## How I found the pressure for a chosen mean nearest-neighbour distance in InSe (R3m)

Here the goal is a mean nearest-neighbour distance of 2.587 Å for InSe (R3m), to within 0.002 Å, by adjusting the pressure. I did the calculations with PBEsol+D3 in GPAW 26.7.0. For this I'm restricted to runs at 0, 1.5, 3 and 4.5 GPa.

My first run was at 0 GPa, which gives 2.627 Å. So far the value is too high. We know that pressure usually brings the atoms closer together, so the next setting I tried was 1.5 GPa. It gave 2.611 Å.

The last step helped but wasn't enough, so I went further to 4.5 GPa, which comes out at 2.586 Å. That meets the target within the tolerance, after three runs.